For Si2GeSn (P-4m2), I searched for the biaxial strain in the (001) plane that sets its volume per atom to 25.15 Å³, within 0.04 Å³, using GFN1-xTB in tblite 0.8.0. Only the following settings could be computed: -2, -1, 0, +1 and +2 %.

I started at 0 % and got 24.95 Å³.

So far the value was too low. It is well established that stretching a crystal usually gives it more volume, so the next setting to try was +1 %, and it gave 25.14 Å³. Since this is within the tolerance, there was no need for another run.